At what pressure does AlRh (CsCl type) reach a volume per atom of 12.582 Å³, to within 0.050 Å³? Calculations with PET-MAD-S 1.6 in UPET can settle this. The choice is limited to 0, 5, 10 and 15 GPa, so any answer has to be one of those.

The run at 0 GPa is the starting point, and it yields 13.242 Å³.

At this point the result is too high. The physics helps here: pressure lowers the volume per atom. So 5 GPa is the sensible next step, and it returns 12.883 Å³.

Drawing a straight line through the last two points puts the target near 9.2 GPa. The closest setting I can use is 10 GPa, and it gives 12.573 Å³.

That meets the target within the tolerance, and the search ends here.

To keep things easy to follow, all runs are collected below in the order they were done.

| pressure (GPa) | volume per atom (Å³) |
|---|---|
| 0 | 13.242 |
| 5 | 12.883 |
| 10 | 12.573 |